### Finding a target density among crystals of space group R3m that contain sulfur

This memo tracks a search through 12 crystals of space group R3m that contain sulfur for a density of 5.0 g/cm³, within 0.1 g/cm³. Each candidate is run separately with PET-MAD-S 1.6 in UPET 0.3.1. Here is the known mean atomic mass for every candidate.

```
candidate   mean atomic mass (u)
GeSnTeS                    87.75
Hg2TeS                    140.21
ZnCdSeS                    72.21
Zn3Cd2SeS4                 62.82
Cd2SnPb2S5                 91.82
SrSnS3                     60.50
Zn5Te2Se2S                 77.21
Zn2SeS                     60.45
Cd5Te2Se2S                100.73
Y4CdAs4S                   79.98
CdCu4S5                    52.69
Hg5Te2Se2S                144.82
```

Earlier results for crystals of space group R3m that contain sulfur show that a higher mean atomic mass mostly goes with a higher density. We use that to guide the choice.

First up is Cd2SnPb2S5, with a density of 6.5 g/cm³. The result is above target, so a lower mean atomic mass is called for. CdCu4S5 has 52.69 u and comes out at 4.7 g/cm³. A linear estimate from the last two points lands at about 59.21 u for mean atomic mass. The closest remaining candidate is Zn2SeS (60.45 u), which gives 4.8 g/cm³. Linear estimate from the last two results: a mean atomic mass of about 75.97 u. Among the candidates left, Zn5Te2Se2S is closest (77.21 u) and gives 5.3 g/cm³. The straight line through the two most recent results hits the target at about 67.15 u in mean atomic mass. Nearest remaining is Zn3Cd2SeS4, at 62.82 u, giving 4.6 g/cm³. From the last two runs, a linear estimate suggests a mean atomic mass near 71.04 u. ZnCdSeS is closest among the rest at 72.21 u, and it comes out at 5.0 g/cm³. That matches the target of 5.0 g/cm³, and the search ends with this crystal.